At which biaxial strain in the (0001) plane does the in-plane stress of Al2GaInO6 (R3) reach 5.783 GPa, within 0.800 GPa? Runs with SevenNet-0 in SevenNet 0.13.0 answer this. Only the settings -2, -1, +1 and +2 % are available for calculation, and no values in between can be run.

First, +1 %: the run gives 4.146 GPa. It is known that more stretching needs more tensile stress. Because the current value is too low, the next run used +2 % and obtained 8.070 GPa. The search ends without a match. The target of 5.783 GPa lies between the results for +1 % and +2 %, which are adjacent settings, yet both miss the tolerance. Of the two, +1 % comes closest with 4.146 GPa. Linear interpolation puts the target near +1.4 %.